**The pressure at which SiGeO4 (Ima2) reaches a set density**

At which pressure does the density of SiGeO4 (Ima2) come to 2.762 g/cm³, within 0.030 g/cm³? The search answers this with PBE calculations in SIESTA. Calculations are available only at 0, 1.5, 3 and 6 GPa.

Run 1 is at 0 GPa and gives 2.150 g/cm³. A result that is too low calls for a change of setting. The change is chosen because pressure raises the density. 3 GPa is taken next. It yields 2.868 g/cm³. Between 0 GPa and 3 GPa the value passes the target. The next run is placed at 1.5 GPa. It gives 2.782 g/cm³. This is within the tolerance. The search ends here.